## Finding the biaxial strain in the (110) plane that gives FeNi (P4/mmm) the Fermi velocity I want

Which biaxial strain in the (110) plane brings the Fermi velocity of FeNi (P4/mmm) to 4.533 ×10⁵ m/s, within 0.001 ×10⁵ m/s, can be answered with PBEsol calculations in the unnamed code, and that is what was done here. The calculations can only be done at 0, +1, +2 and +3 %, not at values in between.

Starting at 0 %, the calculation yields 4.536 ×10⁵ m/s.

The first run used the setting at the very end of the range, and its result was too high, so the search continued with the settings on the only side left, beginning with +1 %. It gave 4.533 ×10⁵ m/s. That falls within the tolerance, so no further runs are needed.